Finding the biaxial strain in the (001) plane at which AlP (zinc blende) reaches a chosen volume per atom

This part asks at which biaxial strain in the (001) plane the volume per atom of AlP (zinc blende) comes to 21.312 Å³, with a tolerance of 0.020 Å³. To answer this, calculations were run with PBE in Quantum ESPRESSO. Calculations can only be carried out at the following settings: 0, +0.75, +1.5 and +2.25 %.

At 0 %, the first calculation gives 20.859 Å³. At this stage the value is too low. Since stretching a crystal usually gives it more volume, the search moved to +0.75 %, and the calculation there gave 21.018 Å³.

A linear estimate from the last two runs gives about +2.14 %. The next run is therefore made at +2.25 %, the nearest available setting, and gives 21.320 Å³. The result is within the tolerance, so the search is complete after three runs.